Searching crystals of three elements for a target band gap

Among 8 crystals of three elements, one with a band gap of 1.892 eV (tolerance 0.080 eV) is sought. Each candidate is calculated separately, PBE in Quantum ESPRESSO.

The table lists the mean atomic mass, known beforehand, for each candidate.

```
candidate  structure  mean atomic mass (u)
Lu4Sb2O       I4/mmm                 137.1
YGaO3            R3c                  41.3
SbAsO5          C2/c                  39.5
Si2PbN4           Pm                  45.6
MgHfO3        I4/mcm                  50.2
Hf2CN             Pm                  95.7
TiNbN2          R-3m                  42.2
LiPSe2            Cc                  49.0
```

Among crystals of three elements, a higher mean atomic mass has mostly gone with a smaller band gap in earlier results. The search uses this to pick candidates. Starting with LiPSe2: 0.859 eV. Too low. SbAsO5, whose mean atomic mass is 39.5 u, is lower in mean atomic mass and gives 1.928 eV. The result is close enough to 1.892 eV, and the search ends with this crystal.